The aim here is to find the share of Cd replaced by Zn at which CdTe (zinc blende) has a band gap of 0.756 eV, within 0.030 eV. The calculations use LDA in the unnamed plane-wave code. Keep in mind that results exist only at 0, 25, 50, 75 and 100 %.

The search begins at 50 %, with a result of 0.824 eV.

Too high so far. To see which way the value moves, we add a run at 25 %, which gives 0.738 eV.

This lands within the tolerance around the target of 0.756 eV, so no further runs are needed.